We look for a volume per atom of 19.65 Å³, within 0.40 Å³, among 11 crystals that contain arsenic. Each candidate gets its own PBE calculation in VASP 6.6.1. For guidance, here is the known mean atomic mass of each candidate:

```
candidate	structure	mean atomic mass (u)
In3Sb2As	Pmm2	110.5
Al3BAs2	P-4m2	40.3
InAs2	P-3m1	88.2
AlAs2	P-4m2	58.9
GaB2As3	P4mm	52.7
NbAs	WC type	83.9
B3As2	R-3m	36.5
In3Sb2As	I-4m2	110.5
B3As2	P6/mmm	36.5
BAs2	P4/mmm	53.6
Al3As	I4/mmm	39.0
```

Earlier work on crystals that contain arsenic links mean atomic mass to volume per atom. A higher mean atomic mass mostly comes with a larger volume per atom. The choice of candidates follows this.

1. The search begins with AlAs2. The result is 21.00 Å³.
2. Since the result is too high, the next choice is GaB2As3, with a lower mean atomic mass of 52.7 u. The calculation gives 17.84 Å³.
3. A straight line through the two latest results hits the target at a mean atomic mass of roughly 56.3 u. The best match left is BAs2 with 53.6 u. Its value is 20.16 Å³.

The range from 52.7 u to 53.6 u is where the wanted mean atomic mass should lie. That range follows from the results so far and the rule that guided the search. It contains no untried candidate. The closest result was 20.16 Å³, for BAs2. The search ends here without a match.